At which pressure does the lattice parameter b of Y2TaNbO8 (P2) reach 5.31 Å, within 0.01 Å? We answer this with PBE calculations in SIESTA. Runs can be performed at 0, 4, 8 and 12 GPa, but not at any intermediate setting.

The first calculation, at 0 GPa, yields 5.50 Å. The value we have is too high, and pressure usually shortens the lattice parameters. This places the next run at 4 GPa, which returns 5.42 Å. Fitting a straight line to the last two runs gives about 9.5 GPa. Running at 8 GPa, the nearest setting, yields 5.36 Å. A linear estimate from the last two results points to about 11.3 GPa, so we run at 12 GPa and obtain 5.31 Å. This matches the target of 5.31 Å within the tolerance, so the search ends.